Finding the pressure that gives Cs2AgBiBr6 (Fm-3m) a target maximum zone-centre phonon frequency without LO shift

For Cs2AgBiBr6 (Fm-3m), we search for the pressure that gives a maximum zone-centre phonon frequency without LO shift of 193.36 cm⁻¹ within 3.00 cm⁻¹, using PBEsol in GPAW 26.7.0. A run is possible at 0, 1.5, 3 and 6 GPa, and at no setting in between or beyond.

At 0 GPa, the first calculation yields 175.06 cm⁻¹.

A value that is too low at the outermost setting leaves only one direction open. The search therefore tries 1.5 GPa next and obtains 191.70 cm⁻¹.

The search stops at 1.5 GPa, where the value of 191.70 cm⁻¹ meets the target of 193.36 cm⁻¹.